# Finding the pressure at which CdSnSe2 (P-6m2) reaches a target volume per atom

The aim is to find the pressure at which CdSnSe2 (P-6m2) has a volume per atom of 27.20 Å³, to within 0.30 Å³. The runs use r2SCAN+rVV10 in the unnamed plane-wave code. Calculations can be done at 0, 1.5, 3 and 6 GPa and at no other setting.

At 1.5 GPa, the result is 31.68 Å³. We are too high at the moment. Since pressure lowers the volume per atom, 3 GPa is the sensible next step. It comes out at 29.95 Å³. The linear estimate from the last two runs is about 5.4 GPa. The closest available setting is 6 GPa, and it gives 27.09 Å³. That is within the tolerance, so the search stops here.